### Determination of the share of Ge replaced by Sn at which SiGe3O8 (P2/m) attains a specified density

A value of the share of Ge replaced by Sn is sought for which SiGe3O8 (P2/m) has a density of 6.459 g/cm³, within 0.030 g/cm³. The density is calculated with r2SCAN using the unnamed code. The available settings are restricted to 0, 33.3, 66.7 and 100 %.

The search is begun at 66.7 %, where 6.287 g/cm³ is found. Too low a value is obtained, and with one run alone the direction cannot be judged. A second run at 0 % gives 5.804 g/cm³.

From a straight line through the two latest points, the target is expected at about 90 %. A run at 100 %, the nearest possible setting, gives 6.465 g/cm³. The result agrees with the target, 6.459 g/cm³, to within the tolerance. The search is therefore stopped.

The calculations referred to above are collected in the table that follows, listed in sequence.

```
share replaced (%)  density (g/cm³)
66.7                          6.287
0                             5.804
100                           6.465
```